Which of 11 crystals that contain yttrium has a formation energy of -2.3612 eV/atom, within 0.0900 eV/atom? Candidates are calculated one by one with r2SCAN in VASP 6.6.1. For each candidate, mean nearest-neighbour distance is already known from earlier calculations:

| candidate | structure | mean nearest-neighbour distance (Å) |
|---|---|---|
| CaY4CdSe8 | F-43m | 2.7729 |
| Y3Sc2InN6 | P-3m1 | 2.3478 |
| LaYSc2O6 | P4/mmm | 2.1701 |
| KYSn2O6 | Amm2 | 2.1323 |
| YSc2N3 | I4/mmm | 2.2299 |
| CaYPS | P4/mmm | 2.8376 |
| YV6Sn6 | P6/mmm | 2.7976 |
| YSc2InN4 | P4mm | 2.2438 |
| Y2ScIn3N6 | C2 | 2.3158 |
| LaYAu2O4 | P-3m1 | 2.1002 |
| YCrO3 | Pnma | 2.0368 |

The choice follows a trend seen before in crystals that contain yttrium. A larger mean nearest-neighbour distance there mostly means a higher formation energy.

1. First candidate: YSc2N3. Formation energy: -2.0863 eV/atom.
2. This is too high, so a crystal with a smaller mean nearest-neighbour distance comes next: KYSn2O6, whose mean nearest-neighbour distance is 2.1323 Å. It gives -2.3286 eV/atom.

Search closed. KYSn2O6 reaches -2.3286 eV/atom against a target of -2.3612 eV/atom.